The search covers 9 crystals that contain calcium. The target is a Young's modulus of 170.84 GPa with a tolerance of 3.00 GPa, and each candidate is calculated singly with PBEsol in the unnamed code. For each candidate, earlier calculations provide the formation energy. They are summarised below.

```
candidate     structure  formation energy (eV/atom)
Ca2ScBiO6           R-3                     -2.5008
CaMgO2           Pmn2_1                     -2.7611
CaPbO3              R-3                     -1.8442
CaTeO4             Cmcm                     -1.6747
Ca3VSe4           Pm-3m                     -1.5341
Ca3La3Cd2          R-3m                     -0.0724
SrCaAu4O8           I-4                     -1.1691
CaCuBi     half-Heusler                     -0.4941
CaSn3Se4          Pm-3m                     -0.8515
```

Earlier results for crystals that contain calcium show that the formation energy and the Young's modulus mostly move in opposite directions. This trend guides the choice of candidates. For the first candidate, SrCaAu4O8, the Young's modulus is 122.80 GPa. Since the result is too low, a candidate with a lower formation energy is chosen. Ca2ScBiO6 has a formation energy of -2.5008 eV/atom and gives 171.84 GPa. This crystal is therefore the one sought, and the search ends.